**A target maximum zone-centre phonon frequency without LO shift among crystals of four elements**

Which of 10 crystals of four elements has a maximum zone-centre phonon frequency without LO shift of 623.69 cm⁻¹, within 20.00 cm⁻¹, is determined by calculating the maximum zone-centre phonon frequency without LO shift for one candidate at a time with PET-OMat-S in UPET 0.3.1.

The bulk modulus of each candidate is known from earlier calculations and is listed below.

```
candidate   structure  bulk modulus (GPa)
Zn2CdHgTe4         Cm                  37
ZrTi2NbO8        C222                 174
AlFeAu2O4        R-3m                 142
TiTa4NbC4        C2/m                 245
ZrMoSi3Ge        Amm2                 142
Fe2CoNiB2        Fmm2                 228
HfTiCr2N4        P2/m                 250
Cs2Rb2PCl        R-3m                   9
Al4Ga4AsN7         Pm                 150
Na2FeCoAs2      P-4m2                  44
```

The choice is guided by earlier results for crystals of four elements, in which a higher bulk modulus mostly came with a higher maximum zone-centre phonon frequency without LO shift.

A value of 162.98 cm⁻¹ is calculated for the first candidate, Zn2CdHgTe4.

As the last value lies below the target, Fe2CoNiB2, with a higher bulk modulus of 228 GPa, follows. It yields 528.44 cm⁻¹.

A higher bulk modulus is sought because the last value is too low. The candidate HfTiCr2N4 (250 GPa) is taken and gives 609.90 cm⁻¹.

This crystal is therefore the one sought, and the search ends after three runs.